Let us find, among 13 crystals that contain oxygen, one whose effective hole mass is 1.66 mₑ within 0.10 mₑ. We calculate the candidates one by one with vdW-DF-cx in SIESTA 5.4.2. All crystal structures were first relaxed with r2SCAN, and the calculations were then done on those structures. We start from the minimum direct gap of the candidates, which earlier calculations provide:

| candidate | structure | minimum direct gap (eV) |
|---|---|---|
| LuGe3H3O6 | R3m | 2.3 |
| HfO2 | P2_1/c | 4.1 |
| SrGeH2O4 | I-42d | 4.4 |
| YGe3H3O6 | R3m | 2.2 |
| CaGeH2O4 | I-42d | 4.4 |
| ZnGe3O7 | C2 | 2.3 |
| BaLi2Ta2O7 | I4/mmm | 2.5 |
| SnSiO4 | P2 | 2.7 |
| ZnSnO3 | R32 | 1.4 |
| InCu7O4 | C2/m | 0.6 |
| MgGe3O7 | C2 | 3.0 |
| La3Ti2N3O4 | I-4m2 | 1.0 |
| TlCu7O4 | C2/m | 0.7 |

This trend holds for crystals that contain oxygen in earlier results: a larger minimum direct gap mostly comes with a larger effective hole mass. It helps us decide which candidate to try.

Starting with SrGeH2O4, we get 2.77 mₑ. That's above the target. Next is SnSiO4, whose minimum direct gap is smaller at 2.7 eV, and it gives 2.82 mₑ. This time the rule of thumb failed: SnSiO4 took us further from the target. The minimum direct gap alone does not decide the outcome. Since the result exceeds the target, the next candidate has a smaller minimum direct gap. This is ZnSnO3 (1.4 eV), which gives 1.65 mₑ. This crystal fits the target, and the search is done.